The goal is a Fermi velocity of 8.670 ×10⁵ m/s, within 0.010 ×10⁵ m/s, for W (bcc). The setting to adjust is the pressure, and each run uses rSCAN in GPAW 26.7.0. For this exercise, the available settings are limited to 0, 4, 8 and 12 GPa.

A first calculation at 0 GPa yields 8.570 ×10⁵ m/s. Since the starting setting was an extreme one and its result came out too low, the search can only move in one direction. Trying 4 GPa gives 8.666 ×10⁵ m/s. That is close enough to 8.670 ×10⁵ m/s to lie within the tolerance, so the search stops after two runs.